# Screening crystals of space group P6_3/mmc by band gap

The task: find one of 12 crystals of space group P6_3/mmc whose band gap is 0.449 eV, within 0.090 eV. We calculate candidates one by one with r2SCAN in GPAW 26.7.0. All structures are first relaxed with PBEsol. Only then do we compute the values. For all candidates the mean atomic mass is known in advance. Here it is:

```json
[
  {"candidate": "Na3As", "mean atomic mass (u)": 36},
  {"candidate": "Sn", "mean atomic mass (u)": 119},
  {"candidate": "LaCrGe3", "mean atomic mass (u)": 82},
  {"candidate": "Pd", "mean atomic mass (u)": 106},
  {"candidate": "ScN", "mean atomic mass (u)": 29},
  {"candidate": "Na3Sb", "mean atomic mass (u)": 48},
  {"candidate": "KAuTe", "mean atomic mass (u)": 121},
  {"candidate": "GaInO3", "mean atomic mass (u)": 47},
  {"candidate": "LiAgF2", "mean atomic mass (u)": 38},
  {"candidate": "ScInO3", "mean atomic mass (u)": 42},
  {"candidate": "InTlS2", "mean atomic mass (u)": 96},
  {"candidate": "Na3P", "mean atomic mass (u)": 25}
]
```

Earlier results for crystals of space group P6_3/mmc show that those with a higher mean atomic mass mostly have a smaller band gap. We use this to guide the choice.

Candidate one is Na3P. The calculation gives 0.990 eV. Above the target. Next comes GaInO3, with a higher mean atomic mass of 47 u. It gives 2.152 eV. Here the guide does not hold. GaInO3 moves away from the target, so the mean atomic mass is not the whole story. We go on. We need a lower value, so we move to a higher mean atomic mass. Sn has 119 u and gives 0.000 eV. The last two results give a linear estimate: a mean atomic mass of about 104 u. We take Pd, at 106 u, as the nearest remaining candidate. It gives 0.000 eV. This is too low. So we pick a crystal with a lower mean atomic mass: InTlS2, with 96 u. It gives 0.460 eV. This is the crystal we are looking for, so the search ends.